Target: a volume per atom of 16.33 Å³ (within 0.01 Å³) for Si9GeC2 (Pm). The strain along [100] under uniaxial stress is varied and each setting is calculated with PET-OMAD-S in UPET 0.3.1. Calculations are available only at -1, 0, +1 and +2 %.

Starting at 0 %, the run gives 16.24 Å³. The value so far is too low. Since stretching a crystal usually gives it more volume, the next run uses +2 %, which gives 16.41 Å³.

By linear estimate from the last two runs, the target lies near +1.1 %. The run at +1 %, the closest setting available, gives 16.33 Å³. This is within the tolerance of the target, and the search ends after three runs.

In the following table, the runs are listed in the order in which they were carried out.

| strain (%) | volume per atom (Å³) |
|---|---|
| 0 | 16.24 |
| 2 | 16.41 |
| 1 | 16.33 |